The task is to find the pressure at which SiO2 (P3_121) has a density of 2.816 g/cm³. A result within 0.030 g/cm³ counts. We use PBE in VASP. Keep in mind that we cannot pick any setting we like. Runs exist for 0, 3, 6 and 12 GPa and nothing else.

We start at 0 GPa. The result is 2.476 g/cm³. We are too low at the moment. Recall that pressure raises the density. This points us to 6 GPa, which gives 2.837 g/cm³. The result lies within the tolerance. The search is over after two runs.